At what biaxial strain in the (001) plane does the minimum direct gap of Al3In2As5 (C2) reach 0.859 eV, to within 0.010 eV? This is answered with a series of PBE calculations in VASP. The permitted settings are fixed at -2, -1, 0, +1 and +2 %, and no other values can be requested.

We start at 0 %, which gives 0.811 eV. The result falls short of the target. To establish the direction, a further run is made at +1 %, returning 0.689 eV. This moved away from the target. Going in the opposite direction, -2 % gives 0.880 eV. With the target bracketed by -2 % and 0 %, the search continues at -1 %. The result is 0.855 eV. This meets the target of 0.859 eV within the tolerance, which concludes the search. For reference, interpolating between runs places exactly 0.859 eV at around -1.16 %.

The following table records each of the runs in turn, from first to last.

```
strain (%),minimum direct gap (eV)
0,0.811
1,0.689
-2,0.880
-1,0.855
```